This search covers 10 crystals that contain aluminium. The target mean nearest-neighbour distance is 1.9440 Å, with a tolerance of 0.0400 Å. One candidate at a time is calculated with LAK, using VASP 6.6.1.

The following table gives one known value per candidate, the mean atomic mass.

```
candidate  structure  mean atomic mass (u)
ZnAlGaSe4        I-4                 68.28
ScAl2InO6         R3                 30.97
Sc2AlN3        P-3m1                 26.49
AlIn3Sb4          Pm                107.31
LiAl2Pd      Heusler                 41.83
Al3W2         I4/mmm                 89.73
TiAl2Ag       P4/mmm                 52.43
AlCu3          Fm-3m                 54.41
ScAl2N3         P3m1                 23.49
AlInBi2        P-4m2                139.94
```

For crystals that contain aluminium, earlier results link mean atomic mass and mean nearest-neighbour distance. When the mean atomic mass is higher, the mean nearest-neighbour distance is mostly larger as well. This guides the search. The first crystal tried is ZnAlGaSe4. The result is 2.4333 Å. This result is too high. A crystal with a lower mean atomic mass is tried next. That is ScAl2N3, with a mean atomic mass of 23.49 u. It gives 1.9284 Å. This crystal meets the target within the tolerance. No further candidates are needed.